Screening crystals of space group Pn-3m by their formation energy

In this example we search among 11 crystals of space group Pn-3m. The goal is a formation energy of -0.3146 eV/atom, within 0.0400 eV/atom. We run r2SCAN calculations in VASP, one candidate after another.

Earlier calculations give the volume per atom of each candidate. The table below lists these values.

```
candidate  volume per atom (Å³)
GeC2N4                    23.04
Zn3P2                     18.01
Mg3P2                     21.40
Na3LiO2                   12.60
Cd3Bi2                    33.53
LiAg3O2                   14.43
Zn3As2                    20.09
Zn3Bi2                    27.28
Sn3P2                     28.23
Ru2Si3Ge                  15.42
SiC2N4                    20.93
```

For crystals of space group Pn-3m, a larger volume per atom mostly goes with a higher formation energy. Earlier results show this. It helps us pick the next candidate.

We start with GeC2N4. The calculation gives 0.1998 eV/atom.

This result is too high. So we pick a crystal with a smaller volume per atom. We choose Zn3P2, whose volume per atom is 18.01 Å³. It gives -0.0706 eV/atom.

A straight line through the last two results puts the target at a volume per atom of about 13.47 Å³. Of the remaining candidates, Na3LiO2 comes nearest (12.60 Å³), and it gives -1.4737 eV/atom.

By a straight line through the last two points, the target lies near 17.07 Å³ in volume per atom. Ru2Si3Ge (15.42 Å³) is nearest and gives -0.1378 eV/atom.

A linear estimate from the last two results places the target near a volume per atom of 15.05 Å³. The closest remaining candidate is LiAg3O2, at 14.43 Å³, giving -0.3098 eV/atom.

This is the crystal we were looking for. The search stops here.